The target is a maximum zone-centre phonon frequency without LO shift of 536.6 cm⁻¹ within 10.0 cm⁻¹. Candidates are 14 crystals with the rock-salt structure, calculated successively with PET-OMAD-S in UPET 0.3.1. Each candidate's bulk modulus, taken from earlier calculations, is listed in the table.

```
candidate	bulk modulus (GPa)
CsF	25.9
AlAs	89.4
YP	93.3
TiN	282.8
ZrB	135.8
GaN	247.4
SnAs	69.3
MgTe	52.6
CdTe	49.3
NaCl	25.2
BaO	72.6
SnSb	54.7
HgTe	48.4
ScN	191.7
```

Earlier results show that crystals with the rock-salt structure with a higher bulk modulus mostly have a higher maximum zone-centre phonon frequency without LO shift. The selection follows this trend. BaO is tried first, with a maximum zone-centre phonon frequency without LO shift of 85.3 cm⁻¹. The value is too low. TiN, with a higher bulk modulus (282.8 GPa), gives 533.1 cm⁻¹. This crystal fulfils the requirement, and the search is complete after two runs.